Selecting one of the crystals that contain lead by its minimum direct gap

Which of 12 crystals that contain lead has a minimum direct gap of 2.9 eV, within 0.1 eV? The minimum direct gap is calculated for one candidate at a time with PBE in the unnamed plane-wave code.

The table lists the mean nearest-neighbour distance of each candidate, taken from earlier calculations.

<table>
<tr><th>candidate</th><th>structure</th><th>mean nearest-neighbour distance (Å)</th></tr>
<tr><td>BaSrZrPbO6</td><td>Pmm2</td><td>2.2343</td></tr>
<tr><td>HfTi2Pb3O9</td><td>P4/mmm</td><td>2.1493</td></tr>
<tr><td>Sr2ZrPbO6</td><td>P4/mmm</td><td>2.2678</td></tr>
<tr><td>CdPbSe2</td><td>P3m1</td><td>2.7560</td></tr>
<tr><td>Pb2SeS</td><td>R-3m</td><td>3.0374</td></tr>
<tr><td>Sn2PbTe2Se</td><td>P3m1</td><td>3.1111</td></tr>
<tr><td>SnPb2Te2Se</td><td>P-3m1</td><td>3.1634</td></tr>
<tr><td>PbTiO3</td><td>P4mm</td><td>1.9895</td></tr>
<tr><td>YInPb2Te5</td><td>P2_1</td><td>2.9627</td></tr>
<tr><td>CaZr2PbO6</td><td>P4/mmm</td><td>2.2403</td></tr>
<tr><td>MgPb2F6</td><td>I4/mmm</td><td>2.2214</td></tr>
<tr><td>BaTi2PbO6</td><td>Imm2</td><td>2.0167</td></tr>
</table>

The choice follows a trend from earlier results for crystals that contain lead: where the mean nearest-neighbour distance is larger, the minimum direct gap is mostly smaller.

For YInPb2Te5, the first candidate, the calculated minimum direct gap is 1.2 eV.

This is too low, so the next candidate has a smaller mean nearest-neighbour distance: Sr2ZrPbO6, at 2.2678 Å. It gives 1.1 eV.

The rule of thumb fails for Sr2ZrPbO6, whose result is further from the target. Since the mean nearest-neighbour distance does not tell the whole story, the search continues. To raise the value, the next choice has a smaller mean nearest-neighbour distance: BaTi2PbO6, with 2.0167 Å, giving 2.6 eV.

To raise the value, the next choice has a smaller mean nearest-neighbour distance: PbTiO3, with 1.9895 Å, giving 2.9 eV.

With this result, the crystal fits the target of 2.9 eV, and no further candidates are needed. The search took four runs.